Question: which thickness of a film with (10-10) faces gives TaW2 (P-3m1) a work function of 4.30 eV, to within 0.01 eV? Runs with VASP at the r2SCAN level settle it. Structures were relaxed beforehand with PBE. The possible settings are 3.9, 7.9, 11.8 and 15.8 Å, and no others.

The run at 11.8 Å comes first and gives 4.23 eV. This falls short of the target, but a single run cannot show the direction. At 3.9 Å, the second run yields 4.36 eV. As the target falls between the results for 3.9 Å and 11.8 Å, the run at 7.9 Å is next, with 4.31 eV. The target, 4.30 eV, is met within tolerance, and the search ends.